Which of the 12 crystals that contain zirconium has a band gap of 5.1 eV, within 0.1 eV, is found by calculating candidates in turn with PBE in GPAW.

Earlier calculations give the mean nearest-neighbour distance for each candidate, as listed below.

| candidate | mean nearest-neighbour distance (Å) |
|---|---|
| ZrHfS4 (Cmmm) | 2.5255 |
| ZrNbPb2O6 (P4mm) | 2.0907 |
| CaZrTe3 (P6_3/mmc) | 3.0721 |
| ZrGeO3 (cubic perovskite) | 2.2303 |
| ZrAl2 (Fddd) | 2.7051 |
| Ba3ZrSn2O9 (Cmmm) | 2.2588 |
| ZrSi2O6 (C222) | 1.6736 |
| ZrHf2GeO8 (Pmm2) | 2.0197 |
| Sr3ZrSn2O9 (Cmmm) | 2.2147 |
| ZrTiC2 (P4/mmm) | 2.2631 |
| Zr2SnPbO6 (P4/mmm) | 2.2553 |
| ZrTaSe2 (P-6m2) | 2.6287 |

The choice is guided by earlier results for crystals that contain zirconium: in these, a larger mean nearest-neighbour distance mostly comes with a smaller band gap. The first candidate is Zr2SnPbO6. Its band gap comes out at 2.0 eV. Since the value is below the target, we move to a smaller mean nearest-neighbour distance and take ZrHf2GeO8, whose mean nearest-neighbour distance is 2.0197 Å. The result is 1.0 eV. Against expectation, ZrHf2GeO8 moved the result away from the target. The mean nearest-neighbour distance alone does not determine the outcome. The search goes on. To raise the result, ZrSi2O6 is taken next, with a smaller mean nearest-neighbour distance of 1.6736 Å. It gives 5.1 eV. This crystal meets the target 5.1 eV within the tolerance, so it is the one sought. The search ends after three runs.